# Finding the thickness of a film with (110) faces that gives IrRuSiGe (P4mm) the density of states near the Fermi level we want

We now use PySCF 2.15.1 and PBEsol to find out at what thickness of a film with (110) faces the density of states near the Fermi level of IrRuSiGe (P4mm) comes to 0.92 states/eV per atom, allowing a tolerance of 0.02 states/eV per atom. You cannot pick any setting you like, though. A run can be carried out at 4.1, 6.2, 8.2 and 10.3 Å only.

A first run at 10.3 Å returns 0.50 states/eV per atom. As the first run was made at an end of the range and fell short, there is just one direction left to explore. Trying 8.2 Å gives 0.56 states/eV per atom. The last step went the right way but not far enough, so we go further, to 6.2 Å. This gives 0.61 states/eV per atom. We are getting closer, but not yet there. Going further, to 4.1 Å, gives 0.92 states/eV per atom. This lies within the tolerance, so the search is finished after four runs.